### Adjusting share of Sr replaced by Ba to reach a set volume per atom for SrHg (CsCl type)

Question: at which share of Sr replaced by Ba does the volume per atom of SrHg (CsCl type) reach 30.96 Å³, within 0.30 Å³? Answered by calculations with PBEsol in VASP 6.6.1. Only the following settings are open for runs: 0, 33.3, 66.7 and 100 %.

First run at 100 %: 34.16 Å³.

The starting setting was the end of the available range, and its value was too high. The search can move in one direction only. Next: 66.7 %, giving 32.88 Å³.

Not yet far enough. Continuing in the same direction to 33.3 % gives 31.55 Å³.

The step was in the right direction but fell short. At 0 % the result is 30.13 Å³.

Search ended without a match. The results for 0 % and 33.3 %, which are neighbouring settings, lie on either side of 30.96 Å³, both outside tolerance. 33.3 % is closest at 31.55 Å³. Interpolated setting for the target: about 19 %.